**Finding the biaxial strain in its plane that gives MgCdCl4 (single layer) the ionisation energy we want**

At what biaxial strain in its plane does the ionisation energy of MgCdCl4 (single layer) reach 7.96 eV, to within 0.01 eV? In this example we answer that question with PBEsol calculations in Quantum ESPRESSO. Each calculation has to use one of the settings listed here: -0.75, 0, +0.75 and +1.5 %.

At 0 %, the first run comes out at 7.90 eV. The value is too low, but with only one run we do not yet know which direction to take. A second run at -0.75 % gives 7.87 eV. The last two runs define a straight line, which crosses the target near +1.50 %. The closest setting on offer is +1.5 %. It gives 7.96 eV. The result is close enough to the target value of 7.96 eV, so no further runs are needed.